### Finding a wanted volume per atom among crystals of three elements

Which of 8 crystals of three elements has a volume per atom of 13.2 Å³, to within 0.5 Å³? We calculate the volume per atom one candidate at a time with HISS+SOC in the unnamed code.

For guidance, the table below gives the known mean atomic mass of each candidate.

```json
[
  {"candidate": "Co2Sn3Pb (Fmm2)", "mean atomic mass (u)": 113.53},
  {"candidate": "GaInTe2 (I4/mcm)", "mean atomic mass (u)": 109.94},
  {"candidate": "NbAlN2 (P3m1)", "mean atomic mass (u)": 36.98},
  {"candidate": "AlIn3As4 (P3m1)", "mean atomic mass (u)": 83.89},
  {"candidate": "GeSeS (P4/mbm)", "mean atomic mass (u)": 61.22},
  {"candidate": "Al5As4P (Imm2)", "mean atomic mass (u)": 46.56},
  {"candidate": "BaW2O6 (C2/m)", "mean atomic mass (u)": 66.78},
  {"candidate": "AlIn3P4 (P3m1)", "mean atomic mass (u)": 61.92}
]
```

Earlier results for crystals of three elements show that those with a higher mean atomic mass mostly have a larger volume per atom. This guides the choice of candidates.

Our first choice is AlIn3As4, with a result of 26.5 Å³. Since the value is too high, we move to NbAlN2, which has a lower mean atomic mass (36.98 u). The result is 11.7 Å³. From the last two results, a linear estimate suggests a mean atomic mass of about 41.73 u. We take Al5As4P, the nearest remaining crystal at 46.56 u, and get 22.2 Å³. We did not find the crystal we were looking for. The results and the guiding rule narrow the mean atomic mass down to the range from 36.98 u to 46.56 u, yet no untried candidate on our list sits inside it. Of everything computed, NbAlN2's value of 11.7 Å³ came closest.